**The biaxial strain in the (001) plane at which Au (fcc) reaches a given strain normal to the plane**

Using PET-OMat-S in UPET 0.3.1, we look for the biaxial strain in the (001) plane that gives Au (fcc) a strain normal to the plane of 2.9 %, within 0.4 %. For this question the available settings are -2, -1, +1 and +2 %, and the answer must be drawn from among them.

The search starts at −2 %, where the calculation gives 4.0 %. The value so far is too high. Since a crystal that is stretched in a plane usually gets thinner across it, the next setting lies on the side that corrects this, and it is +1 %. It gives −2.0 %. A straight line through the last two runs reaches the target at about −1.5 %. The nearest setting available is −1 %, which gives 1.9 %. No available setting reaches 2.9 % within the tolerance. The target lies between the results for the neighbouring settings −2 % and −1 %, but neither result is close enough. The closer of the two is −1 %, with 1.9 %. A straight line between the two results reaches the target at about −1.5 %.